The task is to find the share of Ni replaced by Pt for which the maximum atomic spin moment of FeCoNi2 (P4mm) equals 2.652 μB, allowing 0.010 μB. Runs are done with PBEsol in VASP. The available settings are 0, 25, 50, 75 and 100 %. No runs are possible between or beyond them.

First run at 75 %: 2.712 μB. That is above the target. With only one point the direction is unclear, so a second run at 25 %, giving 2.595 μB. From a linear estimate the target lies at about 49 %. The run at 50 %, as near as is available, gives 2.657 μB. This is close enough to 2.652 μB, so the search ends here, after three runs.